# Crystals that contain aluminium: a search on elastic constant C11

Which of 14 crystals that contain aluminium gives an elastic constant C11 of 95.82 GPa? We accept results within 8.00 GPa. Calculations use MACE-MPA-0 in MACE 0.3.16, one candidate at a time.

Earlier calculations give the volume per atom of each candidate. The table below lists them.

| candidate | structure | volume per atom (Å³) |
|---|---|---|
| MgAlNi6C2 | P4/mmm | 10.9 |
| La3Al2FeO9 | P4/mmm | 11.5 |
| AlBPN | P3m1 | 11.7 |
| TaMn4Al8 | I4/mmm | 14.0 |
| AlInCo4Ru2 | R-3m | 13.2 |
| YAlGaInO6 | R3 | 11.1 |
| Al2Ni7Pb2 | P-6m2 | 14.3 |
| AlTe | rock salt | 25.4 |
| AlRhRu | P3m1 | 14.1 |
| LaAl7Au3 | R-3c | 18.8 |
| Al5As4P | I-4 | 22.8 |
| Sr2AlBiO6 | P4/mmm | 13.5 |
| ZnAl5O8 | F-43m | 9.5 |
| AlIn3SbP3 | R3m | 27.1 |

We pick candidates using earlier results for crystals that contain aluminium. In that group, a larger volume per atom mostly means a lower elastic constant C11.

1. First up is TaMn4Al8, with an elastic constant C11 of 255.53 GPa.
2. Too high. We move to a larger volume per atom and try AlTe (25.4 Å³). The result is 93.25 GPa.

This crystal meets the target of 95.82 GPa within the tolerance. We stop here, after two runs.